At what strain along [001] under uniaxial stress does the minimum direct gap of Rb4Ca3CdCl12 (Im-3m) equal 4.36 eV to within 0.01 eV? This is determined by LDA calculations in Quantum ESPRESSO. The set of permitted settings is restricted to -0.75, 0, +0.75 and +1.5 %.

A first calculation at 0 % returns 4.39 eV. Since the result lies above the target and one run fixes no direction, a further run is made at +1.5 %. It yields 4.33 eV. From the last two runs a linear estimate gives about +0.75 %, so the next run is at +0.75 %, the nearest setting to it. It returns 4.36 eV. With this result the target of 4.36 eV is reached within the tolerance, and the search stops.